The following question is considered: at which biaxial strain in the (001) plane is a mean nearest-neighbour distance of 2.838 Å obtained for CaMgSi (Pnma), within 0.001 Å? It is answered by calculations with PET-MAD-S 1.6 in UPET. The settings open to calculation are restricted to -2.25, -1.5, -0.75 and 0 %.

A value of 2.833 Å results from the first run, at -1.5 %. Because the current result is too low and stretching a crystal usually moves its atoms apart, the search proceeds to 0 %. The value found there is 2.845 Å. From a straight line through the two most recent results, the target is expected at about -0.88 %. At -0.75 %, the closest setting available, 2.839 Å is obtained. The tolerance is thereby met, and no further runs are needed.